At which share of F replaced by H does the lattice parameter a of NaF (rock salt) reach 4.6091 Å, within 0.0080 Å? We answer this with r2SCAN+D3(BJ) calculations in GPAW. Runs are possible only at 0, 25, 50, 75 and 100 %, so the answer is limited to these settings.

Starting from 100 %, the calculation returns 4.7463 Å. Run one was made at the edge of the available settings. Its value was too high, which leaves settings on one side only. Setting 50 % comes next and gives 4.6464 Å. From the last two runs, a linear estimate gives 31 %. At 25 %, the closest available setting, the result is 4.6106 Å. The result is close enough to 4.6091 Å, and no further runs are needed.